This section follows a search for the share of As replaced by P at which the lattice parameter c of K5AuAs2 (P6_3/mmc) equals 18.9953 Å within 0.0300 Å, using PBEsol in VASP. We cannot choose the setting freely, because runs are possible only at 0, 25, 50, 75 and 100 %.

A first calculation at 75 % yields 18.7290 Å.

Too low, then. To learn which way to go, a second run is made at 100 %, and it gives 18.5819 Å.

A linear estimate based on the last two runs places the target at roughly 30 %. At 25 %, the closest setting we can use, the result is 19.0140 Å.

With this value inside the tolerance, the search is complete after three runs.